## Thickness of a film with (10-10) faces as a route to a target minimum direct gap in AlN (wurtzite)

For AlN (wurtzite), the aim is a minimum direct gap of 4.031 eV, within 0.010 eV, and the thickness of a film with (10-10) faces needed for it is sought through calculations with HSE06@PBE in GPAW 26.7.0. Structural relaxation preceded these calculations and was done with PBEsol. Runs could be performed at 8.1, 10.8, 13.5 and 16.2 Å and at no other settings.

Starting at 8.1 Å, the value obtained is 3.916 eV.

With the first run placed at the extreme end of the range and its result too low, the search could only move in one direction. 10.8 Å was therefore tried next, giving 4.036 eV.

The result falls within the tolerance, which concluded the search.